We search 13 crystals of space group P31m that contain carbon for a density of 14.2 g/cm³, within 0.3 g/cm³, using PET-OMAD-S calculations in UPET 0.3.1, one candidate after another. For every candidate, the mean atomic mass is already available:

| candidate | mean atomic mass (u) |
|---|---|
| Zr2Hf3TiC3N3 | 70.32 |
| TaVCN | 64.48 |
| HfWCN | 97.09 |
| Hf3W3C5N | 96.75 |
| Hf3TiSi2C6 | 59.30 |
| TaWCN | 97.70 |
| NbV5C3 | 42.63 |
| TaNbCN | 74.97 |
| Ti5NbC3 | 40.92 |
| Zr3HfNb2C3N3 | 59.67 |
| Hf5NbC3 | 113.49 |
| Ta5NbC3 | 114.85 |
| ZrHf3Ti2C3N3 | 66.71 |

For crystals of space group P31m that contain carbon, the mean atomic mass and the density mostly rise together in earlier results, with a higher mean atomic mass going with a higher density. The choice below follows this.

1. Starting with NbV5C3, the result is 6.4 g/cm³.
2. With the value below the target, HfWCN is chosen for its higher mean atomic mass of 97.09 u. It yields 14.6 g/cm³.
3. The last two results, joined by a straight line, point to a mean atomic mass of about 94.43 u. Of those left, Hf3W3C5N with 96.75 u is nearest. It yields 14.2 g/cm³.

The search among the candidates therefore ends with this crystal, whose result lies within the tolerance.